Dependence of the minimum direct gap of ZrHfO4 (I4_1/a) on the biaxial strain in the (001) plane

The aim here is to find the biaxial strain in the (001) plane that gives ZrHfO4 (I4_1/a) a minimum direct gap of 4.44 eV within 0.03 eV. All calculations were done with PBE in CP2K 2026.2. Before these calculations, I relaxed all structures with r2SCAN. Only 0, +1, +2 and +3 % can be used as settings.

I started at +3 %, which gives 3.83 eV. The value from the first run, taken at an end of the range, was too low. The settings left to try all lie on the same side of it. Of these, +1 % is next, with a result of 4.27 eV. A straight line through the last two runs reaches the target at about +0.2 %. The nearest available setting is 0 %, which gives 4.45 eV. This run, at 0 % with 4.45 eV, satisfies the target, and I stopped the search after three runs.